# Crystals that contain strontium screened for a given band gap

The question was which of 9 crystals that contain strontium would give a band gap of 3.15 eV, with a tolerance of 0.10 eV. Candidates were calculated one after the other with PW91 in GPAW. The crystal structures had been relaxed beforehand with LDA.

The following table lists the mean atomic mass, already known for each candidate.

| candidate | mean atomic mass (u) |
|---|---|
| SrWSeO2 (P4/mmm) | 76 |
| SrNbSeO2 (P4/mmm) | 58 |
| Sr2CaF6 (P-3m1) | 37 |
| Sr2HfTiO6 (P4mm) | 50 |
| BaSrHfTiO6 (Pmm2) | 55 |
| Sr2CdWO6 (I4/m) | 57 |
| Sr2MgWO6 (I4/m) | 48 |
| SrTaSeO2 (P4/mmm) | 76 |
| SrVSeO2 (P4/mmm) | 50 |

Earlier results for crystals that contain strontium showed that those with a higher mean atomic mass mostly had a smaller band gap, and this guided the choice of candidates. We started with BaSrHfTiO6, which gave 2.62 eV. Because the last result was too low, Sr2HfTiO6, with a lower mean atomic mass of 50 u, was calculated next and gave 2.71 eV. That was too low, so a crystal with a lower mean atomic mass came next: Sr2MgWO6, whose mean atomic mass was 48 u. It gave 3.13 eV. This was the crystal we had been looking for, and the search ended there.